Which of 10 crystals of space group P3m1 has an elastic constant C11 of 222 GPa, within a tolerance of 7 GPa? To answer this, the elastic constant C11 of individual candidates is calculated in turn with HSE06 in the unnamed plane-wave code. For each candidate, the volume per atom has been determined in previous calculations, as summarised in the table below.

```
candidate	volume per atom (Å³)
ZrZnN2	12.245
ScAgS2	21.013
Rb2KTaNb2O9	13.303
AlB2SbAs2	18.123
MgHfN2	12.411
AlB2SbP2	16.655
Ta2NbSiC4	13.027
Rb2KNb3O9	13.444
MgTiN2	10.779
MgZrN2	12.589
```

For crystals of space group P3m1, previous results suggest that the volume per atom and the elastic constant C11 tend to move in opposite directions: those with a larger volume per atom mostly have a lower elastic constant C11. This serves as a guide in the present search.

The first candidate is Rb2KNb3O9, with an elastic constant C11 of 201 GPa. This value is too low, so a crystal with a smaller volume per atom is considered next: MgZrN2, whose volume per atom is 12.589 Å³. It gives 351 GPa. Drawing a straight line through the two most recent results, the target corresponds to a volume per atom of roughly 13.324 Å³. Among the candidates left, Rb2KTaNb2O9, with 13.303 Å³, lies closest, and its calculation gives 218 GPa. The deviation from the target lies within the tolerance. This crystal is accordingly the one sought, found after three runs.